Calculations with PBEsol, performed in SIESTA 5.4.2, were used to establish at which biaxial strain in the (100) plane the band gap of LiInO2 (I4_1/amd) came to 1.83 eV within a tolerance of 0.01 eV. The calculations were restricted to 0, +1.2, +2.4 and +3.6 %, and no other settings were available.

The search began at 0 %, where the result was 1.86 eV. Because the opening run sat at an extreme of the range and its result exceeded the target, the search continued from the one side left open. Setting +2.4 % was tried next and yielded 1.71 eV.

As the target was between the results obtained at 0 % and +2.4 %, the setting +1.2 % was tried next, giving 1.79 eV. The search ended without a setting inside the tolerance. Results at the adjacent settings 0 % and +1.2 % bracketed the target of 1.83 eV, with 0 % the closer at 1.86 eV. Interpolating linearly, the target would have been reached at roughly +0.5 %.

The table below lists each of these runs in the order in which it was performed.

| strain (%) | band gap (eV) |
|---|---|
| 0 | 1.86 |
| 2.4 | 1.71 |
| 1.2 | 1.79 |